# Screening crystals that contain tin for a given shear modulus

Which of 12 crystals that contain tin has a shear modulus of 15 GPa, within 3 GPa? The shear modulus is calculated with MACE-MPA-0 in MACE 0.3.16, one candidate at a time.

Earlier calculations give the formation energy of each candidate:

```
candidate	structure	formation energy (eV/atom)
Mg3Sn3Se2S4	P2/m	-0.776
ZrNbSnO6	P3m1	-2.518
Zr2GeSnO8	I-42m	-2.610
GeSn7	Cm	0.008
CoNiSn2	P-3m1	-0.105
CdCu2SnO4	P-3m1	-0.964
TiSn3Se2S6	Cm	-0.569
Ni3AuSn4	C2/m	-0.225
Si3SnO8	Immm	-2.423
Mn3Au3Sn2	Amm2	0.044
TiZn2SnO6	C2/m	-2.081
Ti2GeSnO8	P-1	-2.451
```

Earlier results for crystals that contain tin show that those with a higher formation energy mostly have a lower shear modulus. This guides the choice of candidates.

The calculation for Mg3Sn3Se2S4 comes first and yields 21 GPa. Since the value is above the target, the search moves to a higher formation energy. TiSn3Se2S6, at −0.569 eV/atom, yields 21 GPa. The value is too high. The candidate Ni3AuSn4 has a higher formation energy, −0.225 eV/atom, and its result is 37 GPa. The result for Ni3AuSn4 runs against the expected trend. The formation energy does not fully determine the outcome. Further candidates follow. Since the value is above the target, the search moves to a higher formation energy. Mn3Au3Sn2, at 0.044 eV/atom, yields 14 GPa. With this result inside the tolerance, the crystal is identified and the search is complete after four runs.